Which biaxial strain in the (10-10) plane gives CaCdF4 (R-3m) a density of 4.48 g/cm³, to within 0.01 g/cm³? We find out by calculating with PBE in VASP. The settings we can actually compute are 0, +0.75, +1.5 and +2.25 %, and that is the full list.

We start at 0 % and get 4.55 g/cm³.

Right now we are too high. Here the physics helps: stretching a crystal usually lowers its density. That points us to +1.5 %, which gives 4.48 g/cm³. We now hit 4.48 g/cm³ within the tolerance, which finishes the search after two runs.